## Target band gap within a set of crystals of four elements

Using the unnamed code with DD-r2SCANH+SOC, the band gap is calculated for candidates from 8 crystals of four elements, one at a time, until one reaches 7.79 eV within 0.09 eV. Prior to these calculations, all structures had been relaxed using r2SCAN.

For each candidate, the mean atomic mass is available in advance, as follows.

```json
[
  {"candidate": "Mg3ZnSn2O8", "structure": "R-3m", "mean atomic mass (u)": 36},
  {"candidate": "Mg3ZnSi2O8", "structure": "R-3m", "mean atomic mass (u)": 23},
  {"candidate": "HfZnGa2N4", "structure": "I-42m", "mean atomic mass (u)": 55},
  {"candidate": "Sr2NbAlO6", "structure": "Fm-3m", "mean atomic mass (u)": 39},
  {"candidate": "Sr2LaNbO6", "structure": "Fm-3m", "mean atomic mass (u)": 50},
  {"candidate": "Sr2ScNbO6", "structure": "Fm-3m", "mean atomic mass (u)": 41},
  {"candidate": "ZnGa2SnN4", "structure": "I-42m", "mean atomic mass (u)": 47},
  {"candidate": "Mg3ZnGe2O8", "structure": "R-3m", "mean atomic mass (u)": 29}
]
```

For crystals of four elements, previous results indicate that the band gap is mostly smaller where the mean atomic mass is higher, and the search makes use of this.

Sr2NbAlO6 is taken first, and its band gap is 5.45 eV. Since the result is below the target, Mg3ZnGe2O8 is chosen next for its lower mean atomic mass of 29 u. Its result is 6.06 eV. This is too low, so a crystal with a lower mean atomic mass comes next: Mg3ZnSi2O8, whose mean atomic mass is 23 u. It gives 7.76 eV. With this the search is complete after three runs: this is the crystal required.